We wanted to find the share of Li replaced by Na at which the lattice parameter a of LiF (rock salt) came to 4.550 Å, within 0.030 Å, and answered this with PET-OMAD-S calculations in UPET 0.3.1. Runs could be carried out only at 0, 25, 75 and 100 %, so the search was restricted to these settings.

Starting at 100 %, we found 4.648 Å. With the first run at the end of the available range and its result too high, every remaining candidate lay on one side. We took 75 % next and obtained 4.533 Å.

This fell within the tolerance, so the search was complete after two runs. Between the runs, interpolation gave about 78.7 % as the setting for exactly 4.550 Å.